To establish the strain along [001] under uniaxial stress at which the volume per atom of In2AsP (P-4m2) equaled 28.160 Å³ to within 0.010 Å³, a series of PET-OMat-S calculations was run in UPET 0.3.1. Only the settings 0, +0.75, +1.5 and +2.25 % were available for the calculations.

A first calculation was performed at 0 % and yielded 28.024 Å³. The value obtained so far was too low. Since stretching a crystal usually gives it more volume, the search moved to +1.5 %, which gave 28.158 Å³. With this value within the tolerance, the search ended.